The task is to find, among 11 crystals that contain arsenic, one with a volume per atom of 29.53 Å³ ± 0.60 Å³. Candidates are calculated one after another with MACE-MPA-0 in MACE 0.3.16. As a guide, the mean atomic mass of each candidate, already known, is listed in the following table.

<table>
<tr><th>candidate</th><th>structure</th><th>mean atomic mass (u)</th></tr>
<tr><td>Na3As</td><td>Fm-3m</td><td>36</td></tr>
<tr><td>Al2InBSb2AsP</td><td>Pm</td><td>66</td></tr>
<tr><td>Nb2AsPO10</td><td>P-4m2</td><td>32</td></tr>
<tr><td>Al6As5P</td><td>P3m1</td><td>47</td></tr>
<tr><td>CsNdNi4As4</td><td>C2/m</td><td>81</td></tr>
<tr><td>GaInAsN</td><td>R3m</td><td>68</td></tr>
<tr><td>Cs2AuAsI6</td><td>P4/mmm</td><td>130</td></tr>
<tr><td>Co3Ni3As4P2</td><td>Cm</td><td>60</td></tr>
<tr><td>In8As7P</td><td>I-42m</td><td>92</td></tr>
<tr><td>Al6Ga2As7P</td><td>Cm</td><td>54</td></tr>
<tr><td>In2AsP</td><td>P-4m2</td><td>84</td></tr>
</table>

The choice of candidates is guided by a trend seen in earlier results for crystals that contain arsenic: where the mean atomic mass is higher, the volume per atom is mostly larger as well.

The first run is for Na3As and gives 22.59 Å³.

The result lies below the target, which points to a higher mean atomic mass. The next candidate is Co3Ni3As4P2, with 60 u, and it gives 13.43 Å³.

The rule of thumb fails for Co3Ni3As4P2, whose result moved away from the target. The mean atomic mass is not all that counts, and further candidates are tried. Because the last result falls short of the target, Cs2AuAsI6 is taken next for its higher mean atomic mass of 130 u. Its result is 42.80 Å³.

Joining the last two results by a straight line gives a mean atomic mass of roughly 98 u for the target. The nearest candidate left is In8As7P (92 u), and it gives 29.27 Å³.

The deviation is within the tolerance. The crystal sought has therefore been found after four runs.